Identifying a crystal of specified formation energy among crystals of 5 elements

The question addressed is which of 14 crystals of 5 elements reaches a formation energy of −0.2755 eV/atom, within 0.0400 eV/atom. The formation energy is obtained candidate by candidate from PBE+D3(BJ) calculations in VASP. For each candidate, the mean nearest-neighbour distance is available from earlier calculations. The values are as follows.

```
candidate             mean nearest-neighbour distance (Å)
ZrHfTe2SeS (Pm)                                    2.6893
Zr2TaSnSe3S5 (P3m1)                                2.5883
CsRbInAgCl6 (F-43m)                                2.7872
Pt2Mo2TeSe4S3 (P3m1)                               2.4966
GeSnBiSb3Te8 (Cm)                                  2.9917
InBi2SbTeSe5 (Cm)                                  2.8148
Bi2Sb2Te4SeS (Cm)                                  2.9508
Bi2Sb2TeSe3S2 (Pm)                                 2.8169
AlGaIn2TeSe3 (Cm)                                  2.5905
Al2Ga2Te2SeS (P3m1)                                2.5144
AlGaInSe2S (Cm)                                    2.4295
Bi4Sb4Te5SeS6 (Pm)                                 2.8259
W3MoTeSe4S3 (Pm)                                   2.4733
Ga3In9Te2Se9S (P31m)                               2.6181
```

Earlier results for crystals of 5 elements show that those with a larger mean nearest-neighbour distance mostly have a higher formation energy. This guides the choice of candidates. For Bi2Sb2Te4SeS, the first candidate, the formation energy comes out as −0.2280 eV/atom. As the result exceeds the target, the next candidate should have a smaller mean nearest-neighbour distance. Bi4Sb4Te5SeS6, at 2.8259 Å, is chosen and yields −0.2481 eV/atom. It is thus the crystal that was sought, and the search ends here.